### Search for a chosen mean nearest-neighbour distance among crystals that contain lithium

Calculations with SCAN in VASP 6.6.1 search 11 crystals that contain lithium for a mean nearest-neighbour distance of 2.43 Å, within 0.04 Å. One candidate is calculated at a time. The table below gives the known mean atomic mass of every candidate.

| candidate | structure | mean atomic mass (u) |
|---|---|---|
| LiGe | Immm | 39.8 |
| LiMgSn | half-Heusler | 50.0 |
| LiCl | rock salt | 21.2 |
| LiLaO2 | R-3m | 44.5 |
| Li2MgTl | Heusler | 60.6 |
| LiSi | Immm | 17.5 |
| LiB | P6_3/mmc | 8.9 |
| Li2CdPb | P-6m2 | 83.4 |
| Li2InRhO4 | P-3m1 | 37.0 |
| KLiS | P4/nmm | 26.0 |
| LiC | Immm | 9.5 |

Earlier results for crystals that contain lithium suggest a rule. A higher mean atomic mass mostly comes with a larger mean nearest-neighbour distance. Candidates were chosen with this in mind.

1. The first candidate is LiB. Its mean nearest-neighbour distance is 1.93 Å.
2. This lies below the target. A higher mean atomic mass is needed. Li2InRhO4 has 37.0 u and gives 1.86 Å.
3. Contrary to the rule of thumb, Li2InRhO4 gives a result further from the target. The mean atomic mass does not account for everything. The search continues. Since the value is below the target, we turn to Li2MgTl, with a higher mean atomic mass of 60.6 u. It returns 2.86 Å.
4. A straight line through the two latest results points to a mean atomic mass near 50.5 u. LiMgSn has a mean atomic mass of 50.0 u, the closest among those left. The result is 2.76 Å.
5. This exceeds the target. LiGe is chosen next, since its mean atomic mass of 39.8 u is lower. The result is 2.45 Å.

The crystal meets the condition. The search took five runs.